We look for a crystal among 16 crystals of three elements whose mean nearest-neighbour distance is 2.893 Å, to within 0.030 Å. Each candidate is calculated in turn with r2SCAN+rVV10, using VASP.

Known values of the mean atomic mass for the candidates are collected in this table.

```json
[
  {"candidate": "MgCd3Se4", "structure": "P-43m", "mean atomic mass (u)": 84.7},
  {"candidate": "CaGa2C2", "structure": "P2/m", "mean atomic mass (u)": 40.7},
  {"candidate": "HfGeSe", "structure": "P4/nmm", "mean atomic mass (u)": 110.0},
  {"candidate": "Ge4TeSe3", "structure": "Pm", "mean atomic mass (u)": 81.9},
  {"candidate": "GeBi2S4", "structure": "I-4m2", "mean atomic mass (u)": 88.4},
  {"candidate": "Ga2SiTe", "structure": "P3m1", "mean atomic mass (u)": 73.8},
  {"candidate": "AlAuTe2", "structure": "P-3m1", "mean atomic mass (u)": 119.8},
  {"candidate": "HfGeTe4", "structure": "Cmc2_1", "mean atomic mass (u)": 126.9},
  {"candidate": "Li2PdO2", "structure": "Immm", "mean atomic mass (u)": 30.5},
  {"candidate": "GePb5O8", "structure": "P-1", "mean atomic mass (u)": 88.3},
  {"candidate": "Ti4GeC3", "structure": "P-43m", "mean atomic mass (u)": 37.5},
  {"candidate": "NbFeSb", "structure": "half-Heusler", "mean atomic mass (u)": 90.2},
  {"candidate": "W3MoO8", "structure": "P-6m2", "mean atomic mass (u)": 64.6},
  {"candidate": "KMgF3", "structure": "cubic perovskite", "mean atomic mass (u)": 24.1},
  {"candidate": "Mo4Te7Se", "structure": "P3m1", "mean atomic mass (u)": 113.0},
  {"candidate": "Ga2GeTe4", "structure": "R3m", "mean atomic mass (u)": 103.2}
]
```

For crystals of three elements, previous results indicate that the mean nearest-neighbour distance is mostly larger where the mean atomic mass is higher. This trend is used to choose candidates.

A first calculation, for Ga2SiTe, yields 2.474 Å.

This is too low, so a crystal with a higher mean atomic mass is next: AlAuTe2, whose mean atomic mass is 119.8 u. It gives 2.874 Å.

Since this is within the tolerance of the target, no further crystals need to be examined.